# Finding the pressure that gives ZrGePb2N4 (Cm) its desired band gap

The aim here is to find the pressure at which ZrGePb2N4 (Cm) attains a band gap of 1.524 eV, to within 0.010 eV. The answer comes from calculations with PBEsol, run in Quantum ESPRESSO 7.5. Calculations are available only at the following settings: 0, 5, 10, 15 and 20 GPa.

The search begins at 0 GPa, where the result is 1.736 eV.
Since the first run already used an extreme setting and its result came out too high, there was no choice about the direction of the next step. That step was 10 GPa, with a result of 1.549 eV.
The last step went the right way but not far enough, so the next run is at 15 GPa, further on. It gives 1.490 eV.
None of the available settings reproduces 1.524 eV within the tolerance. The two adjacent settings 10 GPa and 15 GPa give results on either side of it. The closest is 10 GPa, at 1.549 eV, while a straight line drawn between the two results crosses the target at approximately 12.1 GPa.

Taken together, the runs described above are set out in the table that follows, in chronological order.

| pressure (GPa) | band gap (eV) |
|---|---|
| 0 | 1.736 |
| 10 | 1.549 |
| 15 | 1.490 |